The question is which of 14 crystals of space group Pm that contain sulfur has a formation energy of -0.5058 eV/atom, within 0.0400 eV/atom. The formation energy was calculated for one candidate at a time, with PET-MAD-S 1.6+D3(BJ) in UPET. The mean atomic mass is already known for all candidates:

| candidate | mean atomic mass (u) |
|---|---|
| ZrHf3Se3S5 | 85.3 |
| WMoSe3S | 91.5 |
| GaInS2 | 62.2 |
| In2SeS | 85.2 |
| Bi4Se3SI4 | 134.4 |
| Bi4S4BrCl3 | 95.9 |
| W2Mo2Te5S3 | 107.8 |
| Cd4Se3S | 89.8 |
| Cd4TeSeS2 | 90.0 |
| ZnPb3SeS3 | 107.8 |
| Ga4Tl4Se7S | 105.1 |
| Cd3HgS4 | 83.3 |
| Mg3CdSe2S2 | 50.9 |
| MgCd7Te2Se2S4 | 84.5 |

Earlier results for crystals of space group Pm that contain sulfur show that those with a higher mean atomic mass mostly also have a higher formation energy, and this is used to guide the choice of candidates.

Starting with Cd4TeSeS2, the result is -0.7179 eV/atom. The value is too low. Moving to a higher mean atomic mass, the next candidate was Ga4Tl4Se7S, with 105.1 u, and it gave -0.4779 eV/atom. That matches the target of -0.5058 eV/atom, so this crystal is the one looked for.